## Finding the strain along [0001] under uniaxial stress at which GaInO3 (P6_3/mmc) reaches a target density

In this protocol the strain along [0001] under uniaxial stress is varied until the density of GaInO3 (P6_3/mmc), calculated with MACE-MPA-0+D3(BJ) in MACE 0.3.16, matches 6.58 g/cm³ within 0.01 g/cm³. Only the settings -1.5, 0, +1.5 and +3 % are admissible in the runs, which means that the search proceeds over these values alone.

The search opens with a run at 0 %, which gives 6.54 g/cm³. As the current result is too low and stretching a crystal usually lowers its density, the search continues on the side this indicates, with -1.5 %. That run gives 6.58 g/cm³. Since this falls inside the tolerance, the search ends, after two runs in total.